Minimum direct gap among crystals that contain nitrogen

Goal: find, among 11 crystals that contain nitrogen, a crystal whose minimum direct gap is within 0.100 eV of 5.408 eV. The minimum direct gap of each candidate is calculated separately with r2SCAN+D3(BJ) in VASP 6.6.1. Crystal structures were taken from earlier PBEsol relaxations. The mean atomic mass of each candidate is known in advance:

```
candidate,structure,mean atomic mass (u)
Si3N4,P31c,20.0
Ca2HN,P-3m1,23.8
CdCN2,I-42d,38.1
GaInN2,P-4m2,53.1
CdGe2SnN4,Cm,54.1
CaSnNCl,R3m,52.1
Al2GaP2N,Cm,33.3
GaIn2N3,Cmcm,56.9
InAlN2,Pmc2_1,42.5
Si3Ge3N8,C2,29.6
LaAgNCl,R3m,74.1
```

Earlier results for crystals that contain nitrogen show that those with a higher mean atomic mass mostly have a smaller minimum direct gap. This guides the choice of candidates.

1. The first candidate is LaAgNCl, with a minimum direct gap of 2.774 eV.
2. Below target, so the search moves to InAlN2, with a lower mean atomic mass (42.5 u), and obtains 1.818 eV.
3. Against expectation, InAlN2 moves the result away from the target. The mean atomic mass is therefore not the only factor, and further candidates follow. To bring the value up, Ca2HN is chosen for its lower mean atomic mass of 23.8 u. It yields 2.114 eV.
4. To bring the value up, Si3N4 is chosen for its lower mean atomic mass of 20.0 u. It yields 5.366 eV.

This is the crystal the search was looking for.